This search asks which pressure gives CuSn (NiAs type) a lattice parameter a of 4.09 Å, to within 0.01 Å. Each step is a vdW-DF-cx calculation in SIESTA. Only the settings 0, 2, 4 and 6 GPa are available for calculation.

Starting at 4 GPa, we get 4.11 Å. So far the result is too high, and physics points the way: pressure usually shortens the lattice parameters. The search therefore tries 6 GPa and obtains 4.09 Å. The value falls inside the tolerance around the target, which ends the search after two runs.